# Crystals of space group Cm: screening by band gap

Calculations with SCAN in VASP are made, one candidate after another, to find which of 16 crystals of space group Cm reaches a band gap of 1.930 eV within 0.100 eV. Structural relaxation preceded these calculations and was carried out with PBEsol.

As a guide, the table below gives the mean atomic mass, which is known for every candidate:

```
candidate     mean atomic mass (u)
AlGa2In2As5                     77
VW2MoO10                        48
AlGa3As2P2                      56
MgZn3Se4                        67
ReMoAs2P2                       82
Ga2In4As5P                      84
GaAlSb2                         85
Ge3TeSeS                        76
ScGa2In3N6                      51
TaVO5                           45
Ta2NbSbO10                      53
YAlGaN3                         38
Y2VInO7                         41
Al3AgSn                         62
Ba2Sn2Te3Se3                   113
Zn4Al5Au                        59
```

Within crystals of space group Cm, earlier calculations show that a smaller band gap mostly accompanies a higher mean atomic mass. Candidates are chosen with this in mind.

YAlGaN3 is calculated first and gives 2.773 eV.

Being too high, this result points to a crystal with a higher mean atomic mass. The choice falls on ScGa2In3N6 (51 u), which yields 1.096 eV.

A straight line through the preceding two results points to a mean atomic mass of about 45 u. The candidate nearest this value is TaVO5 (45 u), for which 1.879 eV is obtained.

This value agrees with the target of 1.930 eV within the tolerance, so this crystal is the one sought.